Search over strain along [11-20] under uniaxial stress for a chosen Fermi velocity of Cu (P6_3/mmc)

For Cu (P6_3/mmc), the strain along [11-20] under uniaxial stress is sought at which the Fermi velocity comes to 9.822 ×10⁵ m/s (within 0.009 ×10⁵ m/s). Calculations with LDA in the unnamed code were used for this. Calculations can be carried out at 0, +0.5, +1 and +1.5 % only.

At 0 %, a value of 9.892 ×10⁵ m/s is obtained. +1 % was taken next, giving 9.849 ×10⁵ m/s. This follows because the first run, made at an extreme setting, was too high, so only settings on one side were left. From a straight line through the two most recent results, the target should be met near +1.63 %. The run was made at +1.5 %, the nearest possible setting, giving 9.804 ×10⁵ m/s. No setting was found that meets the tolerance. The target of 9.822 ×10⁵ m/s lies between the results for the neighbouring settings +1 % and +1.5 %, but neither result falls within tolerance. The closest is +1.5 %, with 9.804 ×10⁵ m/s. A straight line between the two results reaches the target at about +1.30 %.